### ZrAl3 (I4/mmm): adjusting the share of Zr replaced by Hf to set the lattice parameter b

Runs with r2SCAN in VASP were used to locate the share of Zr replaced by Hf at which the lattice parameter b of ZrAl3 (I4/mmm) equals 5.6482 Å to within 0.0020 Å. We can run the calculations at 0, 25, 50, 75 and 100 % and at no other setting.

The first run is at 100 % and gives 5.6208 Å.

The opening run was at the limit of the settings and gave too low a value. All other settings are therefore on the same side, and 50 % came next. It returned 5.6381 Å.

A linear estimate from the last two points puts the target near 21 %. The closest setting that can be run is 25 %, and it gives 5.6475 Å.

That result is within the tolerance of the target, which ends the search.

The table below lists every run from the steps above in chronological order.

| share replaced (%) | b (Å) |
|---|---|
| 100 | 5.6208 |
| 50 | 5.6381 |
| 25 | 5.6475 |